**Locating a required elastic constant C12 among crystals that contain magnesium**

With PBE in VASP 6.6.1, 10 crystals that contain magnesium are calculated one at a time until an elastic constant C12 within 5 GPa of 152 GPa is found. Values of volume per atom from earlier calculations are given for all candidates in the table below.

```
candidate,structure,volume per atom (Å³)
MgHgTe2,P6_3mc,35.636
LiMgAl,half-Heusler,20.792
Mg2ZrSnO6,P4/mmm,13.435
Mg3Zn2CdSe6,P3m1,26.261
Mg2ZrTiO6,P4/mmm,12.572
MgPtSb,half-Heusler,21.345
MgZn2SeS2,I-4m2,22.249
MgZn4Te5,R3m,30.472
Mg4SnN4,P-43m,13.423
MgZn6CdS8,P-42m,21.217
```

The choice is guided by earlier results for crystals that contain magnesium: in most of them, a larger volume per atom is accompanied by a lower elastic constant C12.

Candidate 1: Mg3Zn2CdSe6. Result: 35 GPa. This is too low, so a crystal with a smaller volume per atom is taken next: Mg2ZrTiO6, with 12.572 Å³. It gives 155 GPa. This crystal meets the target of 152 GPa, which concludes the search after two runs.